This search looks for the biaxial strain in the (001) plane that brings the band gap of HfTiO4 (Pmn2_1) to 3.345 eV, to within 0.006 eV, using PBEsol in VASP. Runs are available at 0, +0.75, +1.5 and +2.25 % and at no other settings.

The first run, at 0 %, gives 3.428 eV. The search began at the edge of the range, where the result turned out too high. That narrowed the options to settings on one side only, and the following run, with +0.75 %, gives 3.394 eV.

Fitting a straight line to the last two points puts the target near +1.83 %. At +1.5 %, the nearest setting available, the result is 3.348 eV. This result is close enough to the target of 3.345 eV, and the search stops.

The following table brings all of the runs together, keeping the order in which they were done.

```
strain (%)  band gap (eV)
0                   3.428
0.75                3.394
1.5                 3.348
```